For GaInSeS (single layer), the biaxial strain in its plane is varied until the maximum zone-centre phonon frequency without LO shift comes to 310 cm⁻¹ within 2 cm⁻¹, with each run calculated by PET-OMat-S+D3(BJ) in UPET. For now, the runs are limited to the settings -1.5, 0, +1.5 and +3 %.

Starting at +3 %, the calculation gives 277 cm⁻¹. Too low at the extreme setting means the remaining settings are all on one side. The next run uses 0 % and returns 299 cm⁻¹.

Next, -1.5 % is chosen as the setting nearest to -1.5 %, where a straight line through the last two runs meets the target. It gives 309 cm⁻¹. Here the result falls within the tolerance around the target 310 cm⁻¹, and the search ends.

Listed here, in the order they were made, are all the runs covered in this report.

| strain (%) | max. phonon at Γ, no LO shift (cm⁻¹) |
|---|---|
| 3 | 277 |
| 0 | 299 |
| -1.5 | 309 |